For In2Ge2O7 (Fd-3m), the strain along [111] under uniaxial stress was varied to bring the minimum direct gap to 2.752 eV, within 0.007 eV. Each run was an HSE06@PBE calculation in GPAW 26.7.0. The crystal structures used here had been relaxed beforehand with PBE. For this question, the available settings were -1.2, 0, +1.2 and +2.4 %, and each run used one of these values.

The search began at 0 %, with a result of 2.733 eV. The value was below the target. Since one run could not show the direction, a second run was made at +2.4 %, which gave 2.678 eV. The last two runs, joined by a straight line, pointed to about -0.8 %. Since the nearest available setting was -1.2 %, the run was made there. It gave 2.766 eV. In the end no available setting worked. The target, 2.752 eV, was between the values from -1.2 % and 0 %, and both missed the tolerance. The best of these was -1.2 % at 2.766 eV. A linear fit between the two results suggested about -0.7 %.

Every calculation mentioned so far is shown in the table below, listed in the order in which it was run.

```
strain (%),minimum direct gap (eV)
0,2.733
2.4,2.678
-1.2,2.766
```